Among 11 crystals of space group Pmm2, one with an effective electron mass of 0.26 mₑ, within 0.01 mₑ, was searched for by calculating candidates one by one with PBEsol in VASP 6.6.1. Below, the candidates are listed together with their band gap, taken from earlier calculations.

| candidate | band gap (eV) |
|---|---|
| Ti2SnPb3O9 | 2.0 |
| SrZnAsI | 0.9 |
| Cs2Pb2IBr2Cl3 | 1.5 |
| Al2GaBN4 | 2.6 |
| Ga3As2P | 0.8 |
| CdHgPBr | 0.9 |
| BeCd2HgS4 | 0.9 |
| Zr2HfSiO8 | 1.8 |
| MgBeCd2Se4 | 1.4 |
| B4SbAsP2 | 0.6 |
| BaSr3Sn4O12 | 1.6 |

The choice of the next candidate was based on earlier results for crystals of space group Pmm2, in which a larger band gap mostly accompanies a larger effective electron mass. The first candidate, MgBeCd2Se4, gives an effective electron mass of 0.13 mₑ. Next, Ti2SnPb3O9 was chosen for its larger band gap of 2.0 eV, since the previous value was too low. It yields 0.59 mₑ. From the last two results, a straight line meets the target at a band gap of roughly 1.6 eV. Among those left, BaSr3Sn4O12 is nearest with 1.6 eV, and its result is 0.33 mₑ. Assuming a linear relation between the last two points, the target corresponds to a band gap of roughly 1.5 eV. Among the candidates left, Cs2Pb2IBr2Cl3 is closest at 1.5 eV, and it yields 0.26 mₑ. This crystal is therefore the one sought, and the search ended after four runs.